# Picking a crystal with a given bulk modulus from crystals that contain antimony

We are looking for a crystal among 10 crystals that contain antimony with a bulk modulus of 42.7 GPa, give or take 0.3 GPa. Each candidate is calculated in turn with SG4 in VASP 6.6.1.

We start from the mean nearest-neighbour distance of the candidates, which earlier calculations have already provided.

| candidate | structure | mean nearest-neighbour distance (Å) |
|---|---|---|
| In2SbAs | Pmm2 | 2.693 |
| GaHgSbTe | R3m | 2.673 |
| Ga3InSb4 | P-43m | 2.674 |
| In2SbAs | P-4m2 | 2.699 |
| Ga2In5Sb7 | R3m | 2.745 |
| In2SbAs | Pmn2_1 | 2.677 |
| Al4GaSb2As3 | I-4m2 | 2.518 |
| In4GeSb2Te | I-42m | 2.703 |
| GaHgSbSe | R3m | 2.554 |
| InSb | zinc blende | 2.821 |

Among crystals that contain antimony, a larger mean nearest-neighbour distance has mostly gone together with a lower bulk modulus in earlier results, which helps guide the choice here.

1. Starting with Ga3InSb4, we get 49.1 GPa.
2. To bring the value down, we choose a crystal with a larger mean nearest-neighbour distance, namely Ga2In5Sb7 (2.745 Å). The result is 44.8 GPa.
3. The result is above the target, so we move to a larger mean nearest-neighbour distance and try InSb, at 2.821 Å. It gives 43.0 GPa.

This crystal meets the target of 42.7 GPa within the tolerance, and the search ends.